### Searching crystals of space group Cmcm for a chosen band gap

We look for a crystal among 9 crystals of space group Cmcm with a band gap of 2.14 eV. A deviation of up to 0.20 eV is accepted. Each candidate is calculated separately with SIESTA at the PBE level. The geometries come from an earlier relaxation with r2SCAN. The table below gives the known mean atomic mass of each candidate.

```
candidate,mean atomic mass (u)
ZrHfAl6,53.95
NaBr,51.45
BaSrZr2O6,50.34
HfPt,186.79
HfPd,142.46
SrHfO3,62.82
BaSrHf2O6,67.79
TlBr,142.14
Re3B,142.36
```

Among crystals of space group Cmcm, a higher mean atomic mass mostly goes with a smaller band gap. This comes from earlier results. It helps us pick the next candidate.

We start with BaSrZr2O6. The result is 3.34 eV.

Above target. The next choice is BaSrHf2O6, with a higher mean atomic mass of 67.79 u. Its result is 3.79 eV.

BaSrHf2O6 went the wrong way. The mean atomic mass alone does not decide the outcome. Since the value is too high, we look for a higher mean atomic mass. Re3B has 142.36 u. It gives 0.00 eV.

Since the value is too low, we look for a lower mean atomic mass. TlBr has 142.14 u. It gives 2.16 eV.

This crystal matches the target within the tolerance. The search is done.